### Determination of the share of V replaced by Hf that yields a target volume per atom in VSiGe (F222)

This study seeks the share of V replaced by Hf that brings the volume per atom of VSiGe (F222) to 15.0 Å³, within 0.2 Å³, by means of PBEsol calculations with VASP 6.6.1. Runs could be performed exclusively at 0, 25, 50, 75 and 100 %, and no intermediate settings were considered.

The search starts at 100 % and returns 16.5 Å³. A result that is too high at the outermost setting leaves only one direction open. The subsequent run therefore used 75 %, for which the value was 15.7 Å³.

A straight line through the last two runs reaches the target at approximately 53 %. The nearest available setting, 50 %, gives 15.0 Å³. With this result inside the tolerance, the search is complete after three runs in total.